Which of the crystals that contain indium has the wanted band gap

Of 9 crystals that contain indium, one is sought whose band gap is 0.309 eV, within 0.030 eV. Runs use LDA in Elk, one candidate after another. The structures used here were relaxed in advance at the PBE+D3(BJ) level. Below are the candidates and their already known mean atomic mass.

\begin{tabular}{lrr}
\hline
candidate & structure & mean atomic mass (u) \\
\hline
In2Se3 & P3m1 & 93.31 \\
GaInS2 & P-3m1 & 62.17 \\
InSe & NiAs type & 96.90 \\
In2SeS & P2\_1/m & 85.17 \\
GaInS2 & P-6m2 & 62.17 \\
TaInSe2S2 & Pm & 86.31 \\
InTeCl & P6\_3mc & 92.62 \\
GaInS2 & R3m & 62.17 \\
GaIn3Se3S & P3m1 & 85.39 \\
\hline
\end{tabular}

Among crystals that contain indium, a higher mean atomic mass has mostly gone with a smaller band gap in earlier results. The search uses this as a guide, within crystals that contain indium. Starting with InTeCl, the result is 0.499 eV. Too high. The next candidate should have a higher mean atomic mass, so InSe (96.90 u) is tried. It gives 0.000 eV. A straight line through the last two results puts the target at a mean atomic mass of about 94.25 u. Of those left, In2Se3 comes nearest (93.31 u) and gives 0.000 eV. The search has come to an end with no match for 0.309 eV. Judging by the results and the rule behind the search, the mean atomic mass ought to be between 92.62 u and 93.31 u. None of the untried candidates sits in that band. Of those tried, InTeCl was nearest, with 0.499 eV.